I looked for a crystal among 11 crystals of two elements with a density of 10.07 g/cm³ within 0.60 g/cm³, calculating one candidate at a time with r2SCAN in VASP. The mean atomic mass of each candidate is already known and is listed below.

```
candidate          mean atomic mass (u)
MgTe (P4_2/mnm)                   75.95
BiO2 (rutile)                     80.33
ScSb (P6_3/mmc)                   83.36
VIr3 (Cu3Au type)                156.90
Si11Sn (P-4m2)                    35.64
V2O5 (I4/mmm)                     25.98
TiAu (P4/nmm)                    122.42
OsSe2 (Pnnm)                     116.06
SiGe (P1)                         50.36
Ta3Re7 (P3m1)                    184.63
VRh3 (Cu3Au type)                 89.92
```

The choice of candidates rests on earlier results for crystals of two elements: those with a higher mean atomic mass mostly have a higher density.

1. For V2O5, the first candidate, the result is 2.83 g/cm³.
2. That is too low, so the next candidate has a higher mean atomic mass: ScSb, at 83.36 u. It gives 4.39 g/cm³.
3. Below the target. TiAu has a higher mean atomic mass, 122.42 u, and gives 12.05 g/cm³.
4. A linear estimate through the last two results puts the mean atomic mass at about 112.32 u. The nearest remaining crystal, OsSe2 at 116.06 u, gives 10.37 g/cm³.

This is the crystal I was looking for, so the search ends here.